The task is to find the biaxial strain in the (0001) plane at which ScGe2SbTe5 (P3m1) has a band gap of 0.393 eV, within 0.005 eV. The calculations use rev-vdW-DF2 in VASP 6.6.1. Results can be obtained at -3, -2, -1 and 0 % only.

A first calculation at 0 % yields 0.405 eV.

The first run used a setting at one end of the range. Its value was too high. Only settings on one side remain. The next run uses -2 %. It gives 0.315 eV.

The results at -2 % and 0 % lie on either side of the target. The run at -1 % lies between them and gives 0.393 eV.

This meets the target of 0.393 eV. The search took three runs.